The question is which of 16 crystals that contain zinc has a minimum direct gap of 0.58 eV. A tolerance of 0.10 eV is allowed. Each candidate is calculated one at a time with r2SCAN+rVV10 in VASP. Before these calculations, the structures had been relaxed with PBE. The mean atomic mass is known for all candidates. The table gives it.

```
candidate	mean atomic mass (u)
Zn3Cd2Hg3S8 (P3m1)	80
ZnSnO2 (R3m)	54
Mg3ZnO4 (C2/m)	25
MgZnO2 (R3m)	30
CaZn2As2 (P-3m1)	64
MgZnO2 (Cm)	30
ZnSiO3 (C2/m)	28
Zn5CdO6 (P3m1)	45
ZnSiSb2 (I-42d)	84
MgZnTe2 (P3m1)	86
ZnS (P6_3mc)	49
MgZnCdO3 (Imm2)	42
Zn2Pb2Se3S (Pm)	102
ZnCdSnO4 (Pmc2_1)	51
HfZn2SiO6 (R3)	43
ZnSnO3 (R3c)	46
```

Among crystals that contain zinc, a higher mean atomic mass mostly goes with a smaller minimum direct gap. Earlier results show this. We use it to pick the next candidate.

1. First candidate: ZnSnO3, with a minimum direct gap of 1.57 eV.
2. This is too high. So a crystal with a higher mean atomic mass comes next. That is CaZn2As2, with a mean atomic mass of 64 u. It gives 0.77 eV.
3. The result lies above the target. So we move to a higher mean atomic mass. Zn3Cd2Hg3S8, with 80 u, gives 0.59 eV.

This matches the target of 0.58 eV. The crystal sought is found after three runs.